For HfSnS4 (Cmmm), the pressure that gives a mean nearest-neighbour distance of 2.520 Å within 0.001 Å is determined with PBE, using VASP. Runs are restricted to 0, 0.5, 1 and 1.5 GPa.

The first run, at 0 GPa, gives 2.523 Å. Because pressure usually brings the atoms closer together, and the value so far is too high, the search was moved to 0.5 GPa. A value of 2.519 Å was found. With this, 2.520 Å is reached within the tolerance, and no further setting is tried. Interpolated between the calculated points, the setting for exactly 2.520 Å is about 0.375 GPa.